For Ni2AuSn (P4/mmm), the biaxial strain in the (001) plane is to be found at which the Fermi velocity equals 3.950 ×10⁵ m/s to within 0.020 ×10⁵ m/s. The question is answered by calculations with PBE, using FLEUR. No settings other than 0, +1.2, +2.4 and +3.6 % were considered in the calculations.

The value obtained in the first run, at 0 %, is 3.646 ×10⁵ m/s.

The extreme setting used first gave too low a value. Consequently, only the settings on one side were left to be tried, and the run with +1.2 % followed, yielding 3.812 ×10⁵ m/s.

By a linear estimate from the last two runs, the target lies at about +2.2 %. The run is made at the nearest available setting, +2.4 %, and gives 3.953 ×10⁵ m/s.

This value lies within the tolerance, so the search was concluded after three runs.